The 10 candidates are crystals that contain gallium, and the aim is a band gap of 0.94 eV within 0.04 eV. Calculations use WC in FLEUR, one candidate per run. Structures were relaxed beforehand with PBEsol, not with the method used here. The mean atomic mass of each candidate is already known and is listed below.

| candidate | structure | mean atomic mass (u) |
|---|---|---|
| Ga3AsP2 | P3m1 | 58 |
| Hf2GaRh | Pmmm | 132 |
| Ta3Ga2 | P4/mbm | 136 |
| GaInP2 | R3m | 62 |
| YSc3Ga3N7 | R3m | 38 |
| AlGaBAs3 | P3m1 | 55 |
| YSc2GaN4 | Pmmm | 38 |
| AlGa4 | P4/nbm | 61 |
| YGaFe3Bi | P-6m2 | 89 |
| LiGaC | half-Heusler | 30 |

Among crystals that contain gallium, a higher mean atomic mass has mostly gone with a smaller band gap in earlier results. The choice is guided by this.

YSc3Ga3N7 is calculated first. Its band gap comes out as 0.64 eV.

Too low. Next comes LiGaC, whose mean atomic mass is lower (30 u). Result: 0.95 eV.

With this, a crystal matching the target of 0.94 eV is identified. The search ends here.